The aim is to find the shear strain between [0001] and [11-20] at which the mean nearest-neighbour distance of LaAlO3 (R-3c) reaches 2.0163 Å, within 0.0003 Å. This is determined by a series of r2SCAN calculations in VASP 6.6.1. Within this study, a crystal can be evaluated at 0, +1.5, +3 and +4.5 % only.

At 0 %, the initial calculation yields 2.0252 Å.

The initial calculation was made at an extreme setting and produced a value above the target. This leaves only settings on one side, and the search proceeds to +3 %, for which the result is 2.0170 Å.

The previous step went the right way without going far enough. A run at +4.5 %, beyond it, yields 2.0163 Å.

With this result inside the tolerance, the search is complete after three runs.